For GaCuO2 (R-3m), we seek the pressure at which the band gap comes to 1.36 eV within 0.02 eV, using PBEsol calculations in VASP. Calculations are available only at 0, 5, 10, 15 and 20 GPa, so the answer must be chosen from these settings.

At 0 GPa, the starting point, the result is 0.93 eV. The opening run, at the outermost setting, returned a value that is too low. The remaining candidates all lie on one side of it, so 5 GPa follows, with a result of 1.06 eV.

A linear estimate from the last two results puts the target at about 16.5 GPa, so the run is made at 15 GPa, the closest setting available, and gives 1.27 eV. The last two points, joined by a straight line, meet the target at roughly 19.3 GPa. The closest available setting is 20 GPa, with a result of 1.36 eV. With this result inside the tolerance, the search stops.

For reference, the runs described above are listed below in the order of execution.

```
pressure (GPa)  band gap (eV)
0                        0.93
5                        1.06
15                       1.27
20                       1.36
```